For PbSe (CsCl type), the pressure giving a volume per atom of 24.379 Å³, with a tolerance of 0.100 Å³, was searched for. The calculations were carried out at the r2SCAN level using the unnamed plane-wave code. Runs are available at 0, 2, 4 and 6 GPa only.

The first run, at 0 GPa, gave 26.680 Å³. A value that is too high has been obtained up to this point. Since pressure lowers the volume per atom, the setting 2 GPa is selected next, and the result is 25.780 Å³. A linear estimate from the two most recent runs gives about 5.1 GPa. Since 6 GPa is the nearest available setting, it was used. The result was 24.351 Å³. This lies within the tolerance, and the search is ended.